For NaHF2 (R-3m), the pressure is to be found at which the mean nearest-neighbour distance equals 1.4079 Å within 0.0020 Å. Runs are made with PBEsol in VASP. The available settings are restricted to 0, 2, 4 and 6 GPa.

At 6 GPa, a value of 1.3980 Å is obtained. The current value being too low, the next setting is taken on the side indicated by the fact that pressure usually brings the atoms closer together. At 2 GPa, 1.4199 Å is found. From a straight line through the two latest points, the target is expected at about 4.2 GPa. A run at 4 GPa, the nearest possible setting, gives 1.4080 Å. The target of 1.4079 Å is thus reached within the tolerance, and the search ends here.